## Finding the biaxial strain in the (11-20) plane at which LiO (P6_3/mmc) has the desired strain normal to the plane

The aim is to find the biaxial strain in the (11-20) plane at which the strain normal to the plane of LiO (P6_3/mmc) comes to -0.61 %, within 0.10 %. Calculations with PBEsol in Quantum ESPRESSO are used for this. Runs can be carried out at the following settings only: -3, -1.5, +1.5 and +3 %.

Starting at +3 %, the result is -1.24 %. As a crystal that is stretched in a plane usually gets thinner across it, and the present result is too low, the setting -1.5 % lies on the appropriate side. Its run gives 0.65 %.

By a linear estimate from the last two runs, the target lies near +1.5 %. The closest available setting, +1.5 %, gives -0.62 %. The target is -0.61 %, and this result falls within the tolerance. The search ends after three runs.